The question was at which strain along [010] under uniaxial stress the band gap of Al2O3 (C2/m) would be 8.308 eV, with a tolerance of 0.010 eV. It was answered by runs with GLLB-SC in GPAW. Structural relaxation had been carried out earlier with a different method, LDA. At no setting other than -1.6, -0.8, 0, +0.8 and +1.6 % was a run possible.

A first calculation at 0 % yielded 8.257 eV. The result fell short of the target, but one run alone did not indicate the direction. A second run at +1.6 % gave 8.157 eV. From the last two runs, a linear estimate placed the target at roughly -0.82 %. The nearest setting available was -0.8 %, which gave 8.303 eV. This met the tolerance, and the search stopped after three runs.